**Searching crystals that contain sulfur for a target effective hole mass**

PBEsol+D3 calculations in GPAW are run on 10 crystals that contain sulfur, one at a time, until one shows an effective hole mass of 0.30 mₑ within 0.01 mₑ. The crystal structures had been relaxed with r2SCAN+D3(BJ) before these calculations.

Known band gaps from earlier calculations, one per candidate:

```json
[
  {"candidate": "Ga4Se3S", "structure": "Cm", "band gap (eV)": 1.052},
  {"candidate": "Ga7InSe7S", "structure": "P3m1", "band gap (eV)": 0.810},
  {"candidate": "In4SeS3", "structure": "P1", "band gap (eV)": 1.108},
  {"candidate": "GaInS2", "structure": "C2/m", "band gap (eV)": 1.047},
  {"candidate": "Ga4In4Se7S", "structure": "P3m1", "band gap (eV)": 0.458},
  {"candidate": "ZnPS3", "structure": "C2/m", "band gap (eV)": 1.965},
  {"candidate": "Ga4Se3S", "structure": "P3m1", "band gap (eV)": 0.888},
  {"candidate": "Ga2TeS", "structure": "R3m", "band gap (eV)": 0.594},
  {"candidate": "In4Se3S", "structure": "P-6m2", "band gap (eV)": 0.402},
  {"candidate": "H16C11S2", "structure": "P-1", "band gap (eV)": 1.700}
]
```

In earlier results on crystals that contain sulfur, the effective hole mass was mostly larger for those with a larger band gap. This trend guides the choice. The search starts with Ga4Se3S (P3m1), which yields 0.28 mₑ. To raise the value, the next choice has a larger band gap: Ga4Se3S (Cm), with 1.052 eV, giving 0.30 mₑ. This crystal is the one that was looked for, so the search ends after two runs.